We look for the biaxial strain in the (010) plane that brings the band gap of ZnAl6SiN8 (Pm) to 4.95 eV, within 0.01 eV, calculating each setting with HSE06@PBE in GPAW 26.7.0. Before these calculations, the structures were relaxed with PBE. Only the settings -1.5, -0.75, 0, +0.75 and +1.5 % are available, so the search is limited to these values.

We start at 0 % and get 4.84 eV. That is too low. One run does not show which way to go, so a second run follows at +1.5 %. It gives 4.70 eV.

A straight line through the last two runs reaches the target at about -1.18 %. The nearest available setting is -1.5 %, which gives 4.95 eV. This meets the target of 4.95 eV within the tolerance. The search is complete.